The question is which of 13 crystals that contain caesium has a volume per atom of 28.98 Å³. A tolerance of 1.00 Å³ is allowed. Each candidate is calculated one at a time with PBE in ABINIT 10.8.3.

For every candidate, the mean atomic mass is already known. It is listed below.

```
candidate                  mean atomic mass (u)
Cs5Sr2Bi3 (I4/mmm)                        146.7
CsCl (rock salt)                           84.2
CsCl (CsCl type)                           84.2
Cs2Au2IBr5 (Fmm2)                         118.6
CsLuS2 (R-3m)                              93.0
Cs2SnPbI6 (P4/mmm)                        135.3
CsNbO3 (cubic perovskite)                  54.8
CsNbO3 (P4mm)                              54.8
Cs5Sr2Bi2Sb (I4mm)                        138.0
CsGeI3 (cubic perovskite)                 117.2
CsH (CsCl type)                            67.0
Cs2SnI6 (Fm-3m)                           127.3
CsRbSn4Br5Cl5 (P1)                         79.4
```

Among crystals that contain caesium, a higher mean atomic mass mostly goes with a larger volume per atom. Earlier results show this. We use it to pick the next candidate.

1. First candidate: CsNbO3 (cubic perovskite), with a volume per atom of 14.23 Å³.
2. The result lies below the target. So we move to a higher mean atomic mass. CsLuS2, with 93.0 u, gives 28.18 Å³.

This crystal fits. The search is complete after two runs.